Search over the number of layers for a desired minimum direct gap of MoS2 (R3m)

The question here is at which number of layers the minimum direct gap of MoS2 (R3m) reaches 1.601 eV, within 0.010 eV. We answer it with LDA calculations in VASP. Only the settings 1, 2, 3 and 4 layers were available for the runs.

A first calculation at 2 layers gives a value of 1.769 eV.
That result is too high. To see which direction lowers it, a second run is made at 4 layers, giving 1.598 eV.
The result is close enough to the target of 1.601 eV, and the search stops after two runs.